Here we search 11 crystals that contain platinum for one with a band gap of 0.85 eV, accepting a deviation of 0.06 eV. The calculations, made one candidate at a time, use rVV10 in VASP. The crystal structures used here had previously been relaxed with r2SCAN.

For every candidate the mean atomic mass is already known, as listed in the following table.

```
candidate,structure,mean atomic mass (u)
Ti4PdPt3Sn4,P-43m,113.2
K2PtF4,P4/mmm,49.9
SrPtGe3,I4mm,100.1
K2PtCl4,P4/mmm,59.3
Ti4PdPt3Si2Sn2,Cmm2,98.1
Cs2PdPt2Se4,Fmmm,119.8
Ti4PdPt3Si4,P-43m,83.0
Ti4PdPt3SiSn3,R3m,105.6
NiPtSi2,Pmn2_1,77.5
K2PtBr4,P4/mmm,84.7
Ti4PdPt3Si3Sn,R3m,90.5
```

For crystals that contain platinum, earlier results suggest a simple rule: where the mean atomic mass is higher, the band gap is mostly smaller. We let this rule guide the search. The first candidate is K2PtCl4, with a calculated band gap of 1.66 eV. We are above the target, so we look for a higher mean atomic mass. The choice falls on Ti4PdPt3Si3Sn, with 90.5 u, which gives 0.80 eV. This crystal therefore meets the target of 0.85 eV, and the search is complete. It took two runs.